There are 10 crystals of space group P-4m2 to choose from, and the goal is a band gap of 1.920 eV within 0.100 eV. Candidates are calculated in turn with TASK in GPAW 26.7.0. Before these calculations, the structures had been relaxed with r2SCAN. For each candidate the mean atomic mass is already available, as listed here.

```
candidate  mean atomic mass (u)
AlInAs2                    72.9
Pb2SeS                    131.4
Zn4Te3Se                   90.4
GaBSb2                     81.0
ZnBeSe2                    58.1
Be4Te3Se                   62.2
Hg4Te3Se                  158.0
Ca2SeS                     47.8
BeCdSe2                    69.8
Cd4Te3Se                  113.9
```

Earlier results for crystals of space group P-4m2 show that those with a higher mean atomic mass mostly have a smaller band gap. That guides the choice of the next candidate. Starting with GaBSb2, the calculated band gap is 0.349 eV. The last result lies below the target. Going to a lower mean atomic mass, the choice is ZnBeSe2 with 58.1 u, giving 4.022 eV. The straight line through the two most recent results crosses the target at a mean atomic mass of about 71.2 u. BeCdSe2, at 69.8 u, is the closest candidate left and gives 2.961 eV. Drawing a straight line through the last two results gives a mean atomic mass of roughly 81.3 u. The closest remaining match is AlInAs2 at 72.9 u, with a result of 1.947 eV. That matches the target within the tolerance, so the search stops with this crystal.